### Tuning the mean nearest-neighbour distance of NiSi (Pnma) by pressure

I want the pressure at which the mean nearest-neighbour distance of NiSi (Pnma) reaches 2.2836 Å, within 0.0006 Å. I calculate it with SevenNet-l3i5 in SevenNet 0.13.0. My choice is limited to 0, 1.5, 3, 4.5 and 6 GPa.

Starting point 0 GPa. Result: 2.2871 Å.

So far the result is too high. I know that pressure usually brings the atoms closer together. That points to 1.5 GPa, and there I got 2.2835 Å.

That is within the tolerance, so I stop here.